The search covers 13 crystals that contain gallium, looking for a band gap of 0.48 eV within 0.07 eV. I calculated the band gap for one candidate at a time, with rVV10 in VASP. Here is the volume per atom of each candidate, taken from earlier calculations:

```
candidate    structure  volume per atom (Å³)
Ga2Sn2Te5        P-3m1                  31.0
AlGa2N3             R3                  11.6
GaB2P3            Imm2                  14.5
ScGaIn2O6        P-6m2                  12.8
GaP           P6_3/mmc                  25.4
Ga2O3             C2/m                  11.1
GaTlSeS          P-6m2                  27.2
GaS           P6_3/mmc                  22.2
GaSBr             Pmmn                  23.6
GaN        zinc blende                  12.0
GaB2As3           Imm2                  17.1
Ga2CCl2          P-3m1                  16.6
GaInSbN            R3m                  21.3
```

A helpful pattern from earlier work on crystals that contain gallium is that those with a larger volume per atom mostly have a smaller band gap. We can use that to decide which candidate to try.

For the first run I took GaN, and the result is 1.30 eV. Too high, so the next choice is a crystal whose volume per atom is larger. That is GaInSbN, at 21.3 Å³, and it comes out at 0.00 eV. Drawing a straight line through the last two points, the target should lie near a volume per atom of 17.9 Å³. The closest remaining candidate is GaB2As3 at 17.1 Å³, which gives 0.55 eV. That does it: GaB2As3 gives 0.55 eV, within range of 0.48 eV, after three runs in total.